Selecting from crystals that contain oxygen by density

The question here is which of 12 crystals that contain oxygen has a density of 6.17 g/cm³, within 0.10 g/cm³. The density is calculated one candidate at a time with PBE in VASP. For all candidates, the mean atomic mass is known in advance. The values are as follows.

```
candidate           mean atomic mass (u)
ZrTi2Pb3O9 (P-3m1)                    64
La2YScO6 (P4/mmm)                     51
Zn2SnO4 (spinel)                      45
Li4Ta3NbO12 (R3)                      43
CsLiSO4 (P6_3)                        34
ScZn2Al3O8 (Cm)                       27
Al2O3 (Pnnm)                          20
Li2TiZnO4 (P-6m2)                     24
Zn2CdSnO4 (Amm2)                      53
Ca2Ni3O5 (Immm)                       34
YSc2Al3O9 (Cmmm)                      27
Rb3KNiHgO4 (Amm2)                     62
```

In earlier results for crystals that contain oxygen, crystals with a higher mean atomic mass were mostly found to have a higher density. This is taken into account when selecting the next candidate.

Starting with ZrTi2Pb3O9, we obtain a density of 7.89 g/cm³.

Since the value is too high, the next candidate is Zn2SnO4, with a lower mean atomic mass of 45 u. Its result is 6.17 g/cm³.

The search is complete after two runs, with this crystal as the result.